### Which biaxial strain in its plane gives WMoO6 (single layer) the film height we want

Goal: find the biaxial strain in its plane at which the film height of WMoO6 (single layer) is 6.38 Å, give or take 0.01 Å. The calculations are done with PBEsol in CP2K 2026.2. Only a fixed set of settings is available for runs, namely -1.6, -0.8, 0, +0.8 and +1.6 %.

Starting at +1.6 %, we get 6.25 Å. The first run already used the setting at one end of the range, and the result came out too low. That leaves only the settings on one side, so the next run uses +0.8 %, which gives 6.29 Å. A linear estimate based on the last two runs lands at about -1.00 %. The run at the nearest setting, -0.8 %, gives 6.38 Å. With that, the result is inside the tolerance and no further runs are needed.